### Locating a desired band gap among crystals of space group Cm that contain phosphorus

To find a crystal with a band gap of 0.48 eV (tolerance 0.06 eV) among 14 crystals of space group Cm that contain phosphorus, we calculated candidates individually with PBE in the unnamed code.

The formation energy of each candidate, known from earlier calculations, is listed in the following table.

```
candidate    formation energy (eV/atom)
In2AsP                          -0.2376
Al2GaAs2P                       -0.4806
GaAlP2                          -0.5262
TaBi2PO8                        -1.8188
Al2Ga6PN7                       -0.5385
Al2Ga2AsP3                      -0.5032
SbAs6P5                          0.0593
AlGa2In3P6                      -0.3423
Mn2PI                           -0.2242
Ga2AsP                          -0.3861
AlGaIn3P3N2                     -0.1976
Al4As2PN                        -0.5456
Al3Ga3As4P2                     -0.4514
Al2AsP                          -0.5590
```

In earlier results for crystals of space group Cm that contain phosphorus, those with a higher formation energy were mostly found to have a smaller band gap, and the candidates were selected accordingly.

For AlGa2In3P6, the first candidate, the calculated band gap is 0.84 eV.

Next, AlGaIn3P3N2 was chosen for its higher formation energy of -0.1976 eV/atom, since the previous value was too high. It yields 0.00 eV.

Assuming a linear relation between the last two points, the target corresponds to a formation energy of roughly -0.2803 eV/atom. Among the candidates left, In2AsP is closest at -0.2376 eV/atom, and it yields 0.00 eV.

With the results in hand and the search rule applied, the wanted crystal is expected to have a formation energy between -0.3423 eV/atom and -0.2376 eV/atom. Among the candidates not yet tried, none lies in that range, and the search therefore ends here. The closest value was found for AlGa2In3P6, namely 0.84 eV.